What strain along [0001] under uniaxial stress brings the minimum direct gap of Cd3Te2Se (P3m1) to 0.954 eV? We accept anything within 0.006 eV and find it with HSE06@PBE calculations in GPAW. The crystal structures were relaxed beforehand with r2SCAN, and these calculations start from those structures. Keep in mind that runs are possible only at -1, 0, +1 and +2 %, and at no other setting.

At +1 %, our first calculation comes out at 0.878 eV. That falls short of the target. Since one run can't show the direction, we also try +2 %, which gives 0.833 eV.

The linear estimate from the last two runs is about -0.7 %. We take -1 %, the nearest setting we have, which gives 0.955 eV. Close enough, so no further runs are needed.